Among 15 crystals that contain chlorine, we look for one with an effective electron mass of 0.16 mₑ, within 0.02 mₑ. The effective electron mass is calculated with PBE using GPAW 26.7.0, for one candidate after another. The crystal structures were relaxed beforehand with r2SCAN, a different method from the one used for these values.

The following table shows the minimum direct gap of the candidates, as found in earlier calculations.

| candidate | structure | minimum direct gap (eV) |
|---|---|---|
| NaTlCl3 | Fm-3m | 1.456 |
| InCl | rock salt | 1.482 |
| Mg2PCl | P-6m2 | 1.234 |
| CsLiAu2Cl6 | I-4m2 | 0.550 |
| TlCl | rock salt | 2.438 |
| Y3CCl5 | P-62m | 1.055 |
| AlCdS2Cl | P2/m | 1.551 |
| BiCl3 | P6_3/m | 3.197 |
| LiCl | rock salt | 6.396 |
| Cs2NaYCl6 | Fm-3m | 5.088 |
| InCdS2Cl | P2/m | 0.794 |
| PbBrCl | P4/nmm | 2.825 |
| SnPbCl2F2 | P4mm | 3.098 |
| LiTlCl3 | Fm-3m | 1.450 |
| Rb2SnCl6 | Fm-3m | 2.568 |

The choice is guided by earlier results for crystals that contain chlorine. In these, a larger minimum direct gap mostly comes with a larger effective electron mass.

We begin with InCl. Its effective electron mass comes out as 0.30 mₑ.

This is too high, so a crystal with a smaller minimum direct gap comes next: InCdS2Cl, with 0.794 eV. It gives 0.19 mₑ.

Joining the last two results with a straight line points to a minimum direct gap near 0.606 eV. The closest remaining candidate is CsLiAu2Cl6, at 0.550 eV, which yields 0.16 mₑ.

This matches the target within the tolerance, so this crystal is the one we were looking for.